For ZrPdF6 (R-3), the pressure giving a density of 4.823 g/cm³ within 0.030 g/cm³ is searched for, using PET-MAD-S 1.6 as implemented in UPET. The settings considered here are restricted to 0, 1.5, 3, 4.5 and 6 GPa.

A first calculation at 0 GPa gives 4.385 g/cm³. It is known that pressure raises the density. With the current value too low, the calculation was therefore repeated at 3 GPa, which yielded 4.810 g/cm³. The target is thus reached within the tolerance, and the search was completed after two runs.